The search looks among 15 crystals of space group P3m1 for one with a density of 5.3 g/cm³ ± 0.2 g/cm³. Candidates are calculated one by one with PET-MAD-S 1.6 in UPET 0.3.1.

Known values of mean atomic mass for all candidates:

```
candidate   mean atomic mass (u)
Ga2InBi2P                    117
SrGaGeH                       58
Cd4TeSe3                     102
Ga6PN5                        43
Na3BiSbCl9                    51
SrAlGeH                       47
NaLiAl2S4                     27
MgCd3SeS3                     67
ZnSiN2                        30
Au2ICl                       139
ReWMoSe9                      98
Cd4Se3S                       90
Cd6SeS5                       76
CdHgSeS                      106
Si5Sn6C                       72
```

Among crystals of space group P3m1, a higher mean atomic mass has mostly gone with a higher density in earlier results, and the search uses this as a guide. For MgCd3SeS3, the first candidate, the density comes out at 4.4 g/cm³. Below target, so the search moves to Cd4Se3S, with a higher mean atomic mass (90 u), and obtains 5.3 g/cm³. The search therefore ends: this is the crystal sought.